Task for ZrMoSiGe (Pmmm): tune the pressure until the lattice parameter b hits 4.0349 Å, within 0.0040 Å. All runs use rev-vdW-DF2 in CP2K. The only settings we can calculate are 0, 3, 6 and 12 GPa.

The run at 0 GPa gives 4.0533 Å. We know that pressure usually shortens the lattice parameters. With the value too high, the next setting is 6 GPa, and it returns 4.0152 Å. From the last two runs a straight line gives roughly 2.9 GPa. We take 3 GPa as the nearest setting. Result: 4.0332 Å. This is within the tolerance, so the search stops here.